Goal: find the strain along [0001] under uniaxial stress at which the mean nearest-neighbour distance of CoNiTe2 (P-3m1) reaches 2.6175 Å, within 0.0010 Å. Calculated with SevenNet-l3i5 in SevenNet. The available settings are -2, -1, 0, +1 and +2 %. Nothing in between can be run.

First run at 0 %: 2.6208 Å.

-2 % is next, because stretching a crystal usually moves its atoms apart and the value so far is too high. It gives 2.6015 Å.

Target lies between the results at -2 % and 0 %. Next: -1 %, in between. It gives 2.6136 Å.

The search ends here. The results for -1 % and 0 % bracket 2.6175 Å, but both miss the tolerance. 0 % comes closest with 2.6208 Å. A line through the two results hits 2.6175 Å near -0.5 %.